The band gap of crystals of four elements and a search for a set value

We search 14 crystals of four elements for a band gap of 2.37 eV, allowing 0.20 eV. One candidate at a time is calculated with HSE06 in VASP 6.6.1. Before these calculations, all structures were relaxed with a different method, r2SCAN. The mean atomic mass of each candidate is already known and is listed below.

| candidate | mean atomic mass (u) |
|---|---|
| Sc2Al3InN6 (P-3m1) | 31 |
| SiGeSn2O8 (P2/m) | 39 |
| Ba2InOsO6 (Fm-3m) | 68 |
| KGaSiO4 (P6_3) | 29 |
| In2CdGeAs4 (I-42m) | 89 |
| Al5BP2N4 (P3m1) | 22 |
| Ga6Sb3As2P (Cm) | 80 |
| Ga3B2P4N (R3m) | 37 |
| Zn2SiSnBi4 (I-4) | 139 |
| BaSrPb2O6 (P4mm) | 74 |
| AlGa3B2N6 (Cm) | 28 |
| SrAl2B2Se7 (R32) | 60 |
| Ti2SiGeO8 (Imm2) | 27 |
| CdHgSn2Se2 (Pmma) | 118 |

Earlier results for crystals of four elements show that those with a higher mean atomic mass mostly have a smaller band gap. This guides the choice of the next candidate.

We start with SrAl2B2Se7 and obtain 2.83 eV.

Above the target: the next choice is Ba2InOsO6, with a higher mean atomic mass of 68 u, giving 2.23 eV.

This is the crystal sought. It was found after two runs.